Target: a maximum gap near the Fermi level of 1.1 eV for Ge3N4 (P6_3/m), within 0.1 eV. The setting varied is share of Ge replaced by Ag, and the maximum gap near the Fermi level is calculated with PBEsol using the unnamed code. Runs are available only at 0, 5.56, 8.33 and 16.67 %.

At 5.56 %, the starting point, the result is 1.4 eV.

A second point is needed to find the direction, as the value is too high. At 16.67 % it is 0.4 eV.

A straight line through the last two runs reaches the target at about 8.9 %. The nearest available setting is 8.33 %, which gives 1.1 eV.

The result meets the target (1.1 eV) within tolerance. Search complete.